The aim is the share of Sb replaced by Bi that brings the volume per atom of InSb (zinc blende) to 36.7 Å³, within 0.2 Å³. Calculations with HSE06 in the unnamed code answer this. Calculations are available only at 0, 25, 50, 75 and 100 %.

Starting at 0 %, the result is 35.1 Å³. The first run used an extreme setting and gave a value below the target, so only settings on one side remain. The next is 25 %, which gives 35.9 Å³. From a straight line through the last two results, the target lies at about 50 %. We run at 50 %, the nearest setting available, and obtain 36.7 Å³. The result matches the target of 36.7 Å³ within tolerance, and no further runs are needed.